ZrTiIr4 (F-43m): setting the lattice parameter a by pressure

For ZrTiIr4 (F-43m), runs with PET-OMAD-S in UPET 0.3.1 search for the pressure that brings the lattice parameter a to 7.236 Å, within 0.008 Å. Sampling is restricted to 0, 5, 10, 15 and 20 GPa, with nothing in between.

The search begins at 0 GPa, with a result of 7.275 Å. The value so far is too high. Since pressure usually shortens the lattice parameters, the next run moves to 10 GPa, which gives 7.190 Å. Drawing a straight line through the last two points puts the target near 4.6 GPa, so 5 GPa comes next and gives 7.231 Å. This falls within the tolerance, so the search for 7.236 Å ends with three runs.